Search over strain along [0001] under uniaxial stress for a target mean nearest-neighbour distance of SiGeO4 (P321)

I wanted to find the strain along [0001] under uniaxial stress at which the mean nearest-neighbour distance of SiGeO4 (P321) reaches 1.6645 Å, within 0.0005 Å, using PET-MAD-S 1.6+D3(BJ) calculations in UPET. In this setup, runs are possible only at -1, 0, +1 and +2 %.

Starting point: 0 %, result 1.6568 Å. At this point the result is too low. I know that stretching a crystal usually moves its atoms apart, so the next setting to try is +2 %. It gave 1.6643 Å. The result lies within the tolerance of the target, so no further runs are needed.